Our goal is a crystal with a minimum direct gap of 1.5 eV, allowing 0.1 eV either way. There are 10 sheets that contain indium to choose from, and each calculation, done with r2SCAN+D3(BJ) in GPAW, covers one of them. For each candidate, the mean nearest-neighbour distance is known from earlier calculations and is shown in the table.

\begin{tabular}{lrr}
\hline
candidate & form & mean nearest-neighbour distance (Å) \\
\hline
Ga2In2Se3S & single layer & 2.5092 \\
In2Se3 & single layer & 2.6999 \\
InSbTe2Se & 2 layers & 2.9178 \\
GaInSe2 & parallel, Se over Se & 2.5532 \\
InS & 3 layers & 2.5184 \\
In2SeS & turned 180°, S over Se & 2.5813 \\
InTe & 3 layers & 2.8070 \\
Ga5InTe6 & 2 layers & 2.5722 \\
In2Te5 & 2 layers & 2.8062 \\
GaIn5Se6 & 2 layers & 2.5913 \\
\hline
\end{tabular}

Earlier results for sheets that contain indium show that those with a larger mean nearest-neighbour distance mostly have a smaller minimum direct gap. We use this to guide the choice.

1. First up is In2SeS, with a result of 1.8 eV.
2. Since the result exceeds the target, the next candidate has a larger mean nearest-neighbour distance. This is In2Se3 (2.6999 Å), which gives 1.0 eV.
3. Drawing a straight line through the last two points, we expect the target near a mean nearest-neighbour distance of 2.6258 Å. The closest candidate left is GaIn5Se6, at 2.5913 Å. Its result is 1.6 eV.

This crystal meets the target, and we have found it after three runs.